**Progress report: searching crystals with the rock-salt structure for a chosen volume per atom**

Which of the 11 crystals with the rock-salt structure reaches a volume per atom of 22.8 Å³, within 0.7 Å³? We answer this by calculating candidates one at a time with AM05 in VASP 6.6.1. To guide the choice, the table gives the mean atomic mass of every candidate, which we already have.

```
candidate	mean atomic mass (u)
MgS	28.18
AgF	63.43
MnN	34.47
YSe	83.94
InSe	96.90
NbC	52.46
ScN	29.48
BaS	84.70
CaO	28.04
VN	32.47
TlF	111.69
```

A useful guide comes from earlier results for crystals with the rock-salt structure: where the mean atomic mass is higher, the volume per atom is mostly larger as well. The first candidate is InSe, and its volume per atom comes out as 24.8 Å³. The target lies lower, so we went to a crystal with a lower mean atomic mass: BaS, at 84.70 u, which gives 32.7 Å³. The result for BaS moved away from the target, against the rule of thumb, so the mean atomic mass is not all that counts. Since the value is too high, we picked NbC, which has a lower mean atomic mass of 52.46 u. The result is 10.9 Å³. From a linear estimate through the last two points, the target corresponds to a mean atomic mass near 70.06 u. The closest candidate left is AgF, at 63.43 u, which yields 14.8 Å³. The last two results define a straight line that reaches the target at a mean atomic mass of about 85.93 u. Among those left, YSe is closest (83.94 u), and its result is 23.1 Å³. This crystal meets the target within the tolerance, so no further candidates were needed after five runs.